### Finding the biaxial strain in the (001) plane at which NiCu (Pmmn) reaches a chosen density

For NiCu (Pmmn), the question is what biaxial strain in the (001) plane gives a density of 8.85 g/cm³, within 0.01 g/cm³. Runs at different settings were calculated in LAMMPS with MEAM. It should be kept in mind that runs are possible only at -0.75, 0, +0.75 and +1.5 %.

A first run is made at +1.5 %, and it gives 8.77 g/cm³.

Because stretching a crystal usually lowers its density, and the value at this point is too low, it makes sense to move to +0.75 %. This run gave 8.85 g/cm³. This is within the tolerance of the target, so the search ends here.